Searching germanium-doped crystals for a target substitution energy

The task is to find which of 13 germanium-doped crystals has a substitution energy of 2.567 eV, to within 0.100 eV. We work through the candidates one by one. The calculations use PBE in the unnamed plane-wave code.

The following table gives the change in volume per atom of every candidate, taken from earlier calculations.

| candidate | crystal structure | defect | change in volume (%) |
|---|---|---|---|
| SrSi2 | P4_132 | Ge-doped, cell of 24 atoms | 0.71 |
| Hf6NiSb2 | P-62m | Ge-doped, cell of 27 atoms | -1.23 |
| Al2GaP3 | Cm | Ge-doped, cell of 24 atoms | 0.53 |
| GaB5As6 | Cm | Ge-doped, cell of 36 atoms | -0.26 |
| BiPO5 | Cc | Ge-doped, cell of 42 atoms | -1.42 |
| GaInSbAs | R3m | Ge-doped, cell of 28 atoms | -1.94 |
| ZnSiN2 | P3m1 | Ge-doped, cell of 36 atoms | 5.28 |
| InN | wurtzite | Ge-doped, cell of 36 atoms | 3.82 |
| GaInN2 | R3m | Ge-doped, cell of 28 atoms | 0.76 |
| Y2Ga8Cu | P4/mmm | Ge-doped, cell of 33 atoms | 0.23 |
| Al2InSb3 | Cm | Ge-doped, cell of 24 atoms | 1.12 |
| NaSnP | Cmc2_1 | Ge-doped, +1% biaxial strain in the (10-10) plane, cell of 24 atoms | 0.83 |
| YbBiSb | Amm2 | Ge-doped, cell of 36 atoms | -0.76 |

Earlier results for germanium-doped crystals show a trend. Those with a larger change in volume per atom mostly have a higher substitution energy. I used this to choose the next candidate.

For Ge-doped SrSi2, the first candidate, we get -0.076 eV. The value is too low, so the next crystal needs a larger change in volume per atom. We try Ge-doped ZnSiN2 (5.28 %) and get 3.762 eV. A straight line through the last two results puts the target at a change in volume per atom of about 3.86 %. Of the crystals left, Ge-doped InN comes closest, at 3.82 %. It gives 2.627 eV. With 2.627 eV, Ge-doped InN meets the target. The search took three runs in total.